The task: find the biaxial strain in the (0001) plane at which the minimum direct gap of Li2TaNbO6 (R-3) comes to 5.2 eV, within 0.1 eV. The runs use PBE0@PBE in GPAW 26.7.0. The geometry was not relaxed here. That step used PBEsol beforehand. We may pick from 0, +1.5, +3 and +4.5 %. No other setting can be run.

First try: 0 %. This gives 5.6 eV. Because the first run sat at the end of the range and came out too high, only one side can be searched. +3 % is tried next. It yields 5.4 eV. Closer, but not there. A run further on, at +4.5 %, gives 5.2 eV. The result matches 5.2 eV within the tolerance. We stop here.

The table below lists every run described above, in the order in which it was made.

<table>
<tr><th>strain (%)</th><th>minimum direct gap (eV)</th></tr>
<tr><td>0</td><td>5.6</td></tr>
<tr><td>3</td><td>5.4</td></tr>
<tr><td>4.5</td><td>5.2</td></tr>
</table>